### Selecting one of the crystals that contain boron by its minimum direct gap

In this exercise, the minimum direct gap of 12 crystals that contain boron is calculated candidate by candidate with LDA in ABINIT, until one is found at 3.92 eV within 0.20 eV. The geometries were not optimized anew: they had been relaxed beforehand with PBEsol.

For all candidates, the mean atomic mass is known in advance. The values are as follows.

| candidate | mean atomic mass (u) |
|---|---|
| NaBF4 (Cmcm) | 18.3 |
| BaSnB2O6 (R-3) | 37.4 |
| AlBAs2 (P-4m2) | 46.9 |
| GaB2N3 (Imm2) | 22.2 |
| Ga2InB2N5 (I-4m2) | 34.6 |
| AlGaB2N4 (Cm) | 21.8 |
| B2CS (R3m) | 16.4 |
| GaInBP3 (P3m1) | 48.0 |
| AlB2N3 (P3m1) | 15.1 |
| Ga2InB2P5 (I-4m2) | 43.1 |
| BaTiB2O6 (R-3) | 30.3 |
| KBe2BO3F2 (R-3c) | 17.1 |

The choice is guided by a tendency seen in earlier results for crystals that contain boron: a higher mean atomic mass mostly goes with a smaller minimum direct gap.

We begin with AlBAs2, for which the calculation gives 0.60 eV. The result falls short of the target. We therefore turn to BaTiB2O6, whose mean atomic mass is lower at 30.3 u, and obtain 2.55 eV. Assuming a straight-line relation between the last two results, we arrive at a mean atomic mass of about 18.6 u. Taking NaBF4, at 18.3 u the nearest remaining, we find 7.98 eV. As the result is too high, we proceed to GaB2N3, whose mean atomic mass of 22.2 u is higher. The calculation gives 3.15 eV. From a linear estimate based on the last two results, the target should lie at a mean atomic mass of about 21.6 u. The nearest candidate left is AlGaB2N4 (21.8 u), which gives 4.00 eV. This crystal is therefore the one sought, and the search ends here.